Young's modulus of InCuO2 (R-3m) as a function of share of In replaced by Sc

For InCuO2 (R-3m), we look for the share of In replaced by Sc that gives a Young's modulus of 121.9 GPa within 1.0 GPa. The Young's modulus is calculated with HSE06, using the unnamed plane-wave code. For this question, the set of allowed settings is fixed: 0, 33.3, 66.7 and 100 %.

At 0 %, the first run gives 112.0 GPa.

The result of the first run, made at the edge of the range of settings, was below the target. This leaves settings on one side only. Of these, 33.3 % is run next, with the result 114.9 GPa.

The target is not yet reached, but the direction is correct. The next setting is 66.7 %, which gives 122.2 GPa.

The result meets the target of 121.9 GPa within the tolerance. The search stops here.